**Tuning the strain normal to the plane of SrCo2O3 (Cmmm) by biaxial strain in the (010) plane**

For SrCo2O3 (Cmmm), the biaxial strain in the (010) plane is varied until the strain normal to the plane is within 0.10 % of 1.09 %. The runs use PBE in VASP. Results can be obtained for -1.6, -0.8, +0.8 and +1.6 %, and for no setting in between or beyond.

The initial run is at +1.6 %. It gives -0.98 %. The next run uses -0.8 % and gives 0.56 %. It was chosen because the value so far is too low and a crystal that is stretched in a plane usually gets thinner across it. The linear estimate from the last two runs is about -1.63 %. The closest setting that can be run is -1.6 %, and it gives 1.14 %. This is within the tolerance, and the search ends here.